For W2Si3Ge (Cm), the aim was to find the strain along [001] under uniaxial stress at which the volume per atom came to 13.73 Å³, to within 0.02 Å³. This was done by calculations with PET-MAD-S 1.6, using UPET 0.3.1. No settings other than -1, 0, +1 and +2 % could be used for the runs.

The search began at 0 %, where the value came out at 13.76 Å³.

The current result was too high. As stretching a crystal usually gives it more volume, the setting was moved to −1 %, where the value came out at 13.68 Å³. Neither of the neighbouring settings −1 % and 0 % gave a result within the tolerance, although the target of 13.73 Å³ lay between them. Of the two, 0 % was closer, with 13.76 Å³. By a straight line between the results, the target corresponded to about −0.4 %.